I search 10 crystals of space group R-3m that contain carbon for a Fermi velocity of 8.090 ×10⁵ m/s, within 0.200 ×10⁵ m/s, calculating each candidate in turn with r2SCAN in VASP. The crystal structures used here had been relaxed beforehand with PBEsol.

The table below lists the mean atomic mass of each candidate, which is already known.

| candidate | mean atomic mass (u) |
|---|---|
| TiSnC2 | 47.6 |
| ScTiC2 | 29.2 |
| ZrTaC2 | 74.0 |
| HfTaC2 | 95.9 |
| TiCrC2 | 31.0 |
| TaNbC2 | 74.5 |
| Ti2HC | 27.2 |
| TiTaC2 | 63.2 |
| Zr2SiC | 55.6 |
| Hf2HC | 92.5 |

Earlier results for crystals of space group R-3m that contain carbon show that those with a higher mean atomic mass mostly have a higher Fermi velocity. I use this to choose the next candidate.

My first run is for Zr2SiC, and the result is 6.228 ×10⁵ m/s. That is too low, so I take a crystal with a higher mean atomic mass next: TaNbC2, whose mean atomic mass is 74.5 u. It gives 8.018 ×10⁵ m/s. This is the crystal I was looking for, so the search ends here.